The question here is which of the 12 crystals of space group Cmc2_1 comes to an effective electron mass of 0.28 mₑ, to within 0.01 mₑ. Calculations are done one candidate at a time, with PBEsol in VASP.

Values of minimum direct gap from earlier calculations are listed for every candidate below.

| candidate | minimum direct gap (eV) |
|---|---|
| Ba2InSbS5 | 1.689 |
| Ba2CaAs2 | 0.788 |
| Ag5AsS4 | 0.695 |
| In4CO4 | 1.101 |
| Zr3N2O3 | 2.821 |
| Mg3Ge2O7 | 3.292 |
| Ag5BiS4 | 0.489 |
| Cs2Se3 | 0.838 |
| Ag5SbS4 | 0.630 |
| Zn3Te2S | 1.487 |
| Si2N2O | 4.942 |
| Ag5PS4 | 0.735 |

Among crystals of space group Cmc2_1, a larger minimum direct gap has mostly gone with a larger effective electron mass in earlier results. The search used this as a guide. Ag5BiS4 is calculated first and gives 0.18 mₑ. As the result falls short of the target, the next candidate has a larger minimum direct gap. In4CO4 (1.101 eV) yields 0.16 mₑ. Contrary to the rule of thumb, In4CO4 ended up further from the target. Evidently minimum direct gap is not all that counts. The search goes on. With the result too low, the next choice is Ba2InSbS5, which has a larger minimum direct gap (1.689 eV). The calculation gives 0.28 mₑ. The result lies within the tolerance, which makes this the crystal being looked for.